Crystals of four elements with a prescribed minimum direct gap

The question is which of 9 crystals of four elements has a minimum direct gap of 1.710 eV, within 0.100 eV. The minimum direct gap is calculated with PBEsol in GPAW 26.7.0, one candidate at a time. Earlier calculations supply the mean nearest-neighbour distance of the candidates, which the table below collects.

| candidate | structure | mean nearest-neighbour distance (Å) |
|---|---|---|
| TlBiTeSe | R3m | 3.0528 |
| AlBBiAs | R3m | 2.2489 |
| Ca2HfSnO6 | P4/mmm | 2.1795 |
| Ca2BiSbO6 | C2/m | 2.0922 |
| CsPbIBr2 | P4/mmm | 3.2225 |
| ZrTiGe2O6 | I4mm | 1.9450 |
| Sr2HfSnN4 | C2/m | 2.3285 |
| CdAgPO4 | Cmcm | 1.7609 |
| SrTi2GeO6 | P4mm | 1.9421 |

Since earlier results for crystals of four elements mostly pair a larger mean nearest-neighbour distance with a smaller minimum direct gap, the search is steered accordingly.

First, AlBBiAs is calculated, giving 0.323 eV. This result is too low, so a crystal with a smaller mean nearest-neighbour distance is taken next: CdAgPO4, with a mean nearest-neighbour distance of 1.7609 Å. It gives 1.701 eV. This crystal matches the target, and the search ends here.